Finding the biaxial strain in the (001) plane that gives BAs (zinc blende) the wanted Young's modulus

The question addressed here is at which biaxial strain in the (001) plane the Young's modulus of BAs (zinc blende) reaches 272.5 GPa, within 2.0 GPa, and calculations with Quantum ESPRESSO at the PBEsol level are used to answer it. In practice this question can only be addressed at -2.4, -1.2, 0, +1.2 and +2.4 %, since these are the only settings at which runs are possible.

A calculation at 0 % provides the starting value of 294.7 GPa. The result exceeds the target, but one run alone does not reveal which way to move, so a further calculation at +2.4 % follows and gives 272.1 GPa. As this result falls within the tolerance around the target of 272.5 GPa, the search stopped at this point. Between the calculated settings, exactly 272.5 GPa would correspond to roughly +2.36 %.